Finding a crystal with a chosen Young's modulus among crystals of four elements

Out of 12 crystals of four elements, I looked for one with a Young's modulus of 223.0 GPa, within 10.0 GPa. Each candidate was calculated in turn using PET-OMat-S in UPET.

Earlier calculations give the mean nearest-neighbour distance for every candidate, as shown in the following table.

| candidate | structure | mean nearest-neighbour distance (Å) |
|---|---|---|
| Sr2CrAuO4 | P4/mmm | 2.25 |
| Cd2CuAg3I8 | C2 | 2.78 |
| Hf2SiSnO8 | I-4m2 | 1.85 |
| Ba2NbAlO6 | P4/mmm | 2.16 |
| TiTa2CrO8 | Imm2 | 1.99 |
| TaNbMoP3 | Amm2 | 2.51 |
| GeSnPbC | P-4m2 | 2.44 |
| CaMgTa2N4 | I-4m2 | 2.21 |
| Al3NiCuRh | P4mm | 2.55 |
| AlCuW2O8 | C2/c | 1.90 |
| LiIn2AgSe4 | I-4 | 2.61 |
| Mg4Cd4Se3S5 | R3m | 2.54 |

In earlier results for crystals of four elements, the mean nearest-neighbour distance and the Young's modulus mostly move in opposite directions, with a larger mean nearest-neighbour distance going with a lower Young's modulus, and this guided the choice.

The search started with Al3NiCuRh, giving a Young's modulus of 182.3 GPa. Since the result is too low, I moved to GeSnPbC, whose mean nearest-neighbour distance is smaller at 2.44 Å, and this gives 65.5 GPa. The rule of thumb does not work for GeSnPbC, whose result moved away from the target. The mean nearest-neighbour distance is evidently not the whole story, and the search goes on. Since the result is too low, I moved to TiTa2CrO8, whose mean nearest-neighbour distance is smaller at 1.99 Å, and this gives 229.5 GPa. As this falls within the tolerance, this crystal is the one sought, and no further crystals were examined.